Identification of a crystal of prescribed shear modulus among crystals of space group Immm

To find which of 11 crystals of space group Immm has a shear modulus of 149.0 GPa within 4.0 GPa, calculations with MACE-MPA-0 in MACE 0.3.16 were carried out candidate by candidate.

Earlier calculations have provided the mean nearest-neighbour distance for each candidate. These values are given below.

| candidate | mean nearest-neighbour distance (Å) |
|---|---|
| Mg3RuC4 | 1.828 |
| Al2InFe3Co6 | 2.451 |
| AlIn2Fe3Co6 | 2.483 |
| Ni2Au | 2.542 |
| Zr2InN3 | 2.305 |
| GaIn2Te3 | 3.074 |
| HfTiTa2O8 | 2.033 |
| Si3SnO8 | 1.812 |
| Ti3CN2 | 2.123 |
| Nb2NiSi2 | 2.421 |
| Th2CoN3 | 2.157 |

In the search, use was made of the tendency, seen in earlier results for crystals of space group Immm, of a larger mean nearest-neighbour distance to go mostly with a lower shear modulus.

The first candidate is Ni2Au, whose shear modulus was calculated as 50.9 GPa. This result is too low, so a candidate with a smaller mean nearest-neighbour distance was taken next: Si3SnO8, with a mean nearest-neighbour distance of 1.812 Å. It gave 150.3 GPa. With this, the sought crystal was found after two runs in total.